The aim is to determine at which pressure the volume per atom of Ge2SnSe3 (C2/m) reaches 23.775 Å³, within 0.100 Å³. This is addressed with calculations at the PBE level in the unnamed code. Calculations are available only at 0, 1.5, 3 and 6 GPa.

Starting at 0 GPa, the calculation gives 24.444 Å³.

Because pressure lowers the volume per atom, a value that is too high points to 3 GPa as the next setting. This run gives 23.204 Å³.

A straight line through the last two runs reaches the target at about 1.6 GPa. The nearest available setting lies at 1.5 GPa, where the result is 23.774 Å³.

With this result inside the tolerance, the search is complete after three runs.